The search covers 11 crystals of three elements, with the aim of finding a maximum zone-centre phonon frequency without LO shift of 290.9 cm⁻¹ (tolerance 10.0 cm⁻¹). Candidates were calculated one after another with PET-OMat-S in UPET.

Values of the mean nearest-neighbour distance from earlier calculations are collected below for all candidates.

| candidate | structure | mean nearest-neighbour distance (Å) |
|---|---|---|
| AlNi2Cu2 | R-3m | 2.485 |
| ZnBiS | Pnma | 2.532 |
| Mg2TeS | P3m1 | 2.572 |
| YFeTe3 | cubic perovskite | 2.794 |
| Zr6TiN7 | R-3m | 2.269 |
| Mn9Ni2Pt | P4/mmm | 2.513 |
| Co8Si7Ge | Pm | 2.288 |
| AgGeN | P6_3mc | 2.245 |
| NbWMo2 | Heusler | 2.773 |
| Al3As8P3 | P-6 | 2.389 |
| MnNi2Sb | Heusler | 2.620 |

Earlier results for crystals of three elements show that those with a larger mean nearest-neighbour distance mostly have a lower maximum zone-centre phonon frequency without LO shift. This trend guided the choice of candidates.

The first candidate is Co8Si7Ge, with a maximum zone-centre phonon frequency without LO shift of 412.4 cm⁻¹.

To lower the result, a candidate with a larger mean nearest-neighbour distance was selected: AlNi2Cu2, with 2.485 Å. It gives 368.3 cm⁻¹.

The value lies above the target. MnNi2Sb, whose mean nearest-neighbour distance is larger at 2.620 Å, was calculated next and gives 195.2 cm⁻¹.

A straight line through the last two results puts the target at a mean nearest-neighbour distance of about 2.545 Å. Of the remaining candidates, ZnBiS (2.532 Å) comes nearest and gives 289.6 cm⁻¹.

This crystal is the one sought, and the search ends after four runs.